The question considered here is which share of S replaced by Se brings the mean nearest-neighbour distance of PbS (rock salt) to 3.003 Å, to within 0.005 Å. It is answered by calculations in VASP 6.6.1 with PBEsol. Runs were possible at 0, 25, 50, 75 and 100 % only, and the discussion below is confined to these settings.

Beginning at 100 %, the first run returns 3.052 Å.

An extreme setting was chosen for the first run, and the result exceeds the target. Consequently the search is confined to one side of the range. The next run, at 75 %, returns 3.028 Å.

A linear estimate based on the last two runs places the target near 49 %. The closest setting that can be used is 50 %, and there the result is 3.004 Å.

As this value is within the tolerance of the target, the search is concluded, having required three runs in total.

The runs described above are collected in the table below, in the order in which they were carried out.

```json
[
  {"share replaced (%)": 100, "mean nearest-neighbour distance (Å)": 3.052},
  {"share replaced (%)": 75, "mean nearest-neighbour distance (Å)": 3.028},
  {"share replaced (%)": 50, "mean nearest-neighbour distance (Å)": 3.004}
]
```